Our goal: tune the biaxial strain in the (001) plane until the density of Si2GeO6 (C2) comes to 3.017 g/cm³, to within 0.006 g/cm³. Each run is a rigid-ion Morse calculation done in LAMMPS. The list of possible settings is short: -0.75, 0, +0.75 and +1.5 %. Nothing outside that list can be run.

First we try +1.5 %. The result is 2.935 g/cm³. The value so far is too low. We know that stretching a crystal usually lowers its density, so the next setting should be on the side this points to. That is 0 %, and it gives 3.018 g/cm³. Close enough, so no further runs are needed.